For NbWSe2S2 (P3m1), which biaxial strain in the (0001) plane brings the mean nearest-neighbour distance to 2.488 Å, give or take 0.001 Å? We find out by running PBE+D3(BJ) in GPAW. In this set of calculations, runs are possible at 0, +0.8, +1.6 and +2.4 % and nowhere in between.

The first run, at 0 %, gives 2.477 Å. The current value is too low. From physics, stretching a crystal usually moves its atoms apart, so the search moves on to +0.8 %. The result is 2.482 Å. Drawing a straight line through the last two results, we expect the target at about +1.76 %. At +1.6 %, the nearest setting we can use, the result is 2.488 Å. This is within the tolerance, and no further runs are needed.